The aim is to find the biaxial strain in the (001) plane at which the density of HfTiSi2 (Pmn2_1) reaches 7.381 g/cm³, within 0.010 g/cm³. This is determined by calculations with PBE in the unnamed code. Runs can be carried out at -2.25, -1.5, -0.75 and 0 % and at no other settings.

An initial calculation at 0 % resulted in 7.303 g/cm³.

It is known that stretching a crystal usually lowers its density. Because the current value is too low, -0.75 % was chosen next, and it yielded 7.385 g/cm³. The required value of 7.381 g/cm³ is reproduced within the tolerance. No further settings were tried.